At which biaxial strain in the (0001) plane does the volume per atom of Ti2Cr2AlN3 (P6_3mc) come to 9.88 Å³, within 0.03 Å³? Calculations with MACE-MPA-0 in MACE 0.3.16 answer the question. A run is possible at -4.5, -3, -1.5 and 0 %, and at no setting in between or beyond.

The first run, at 0 %, gives 10.42 Å³. The current value is too high, and stretching a crystal usually gives it more volume. The search therefore continues with -3 %, where it finds 10.04 Å³. A linear estimate from the last two runs puts the target near -4.3 %. We run at -4.5 %, the closest setting available, and obtain 9.86 Å³. With this result inside the tolerance, the search is complete.